We run Quantum ESPRESSO with PBE on Hf2Ti2CN3 (R3m) and change the biaxial strain in the (0001) plane until the volume per atom lands on 10.761 Å³, within 0.020 Å³. We can only run calculations at -1, 0, +1 and +2 %, so those are the settings we have to work with.

We start at 0 % and get 10.903 Å³.
Right now we are too high. Here the physics helps: stretching a crystal usually gives it more volume. That points us to -1 %, which gives 10.755 Å³.
We now hit 10.761 Å³ within the tolerance, which finishes the search after two runs.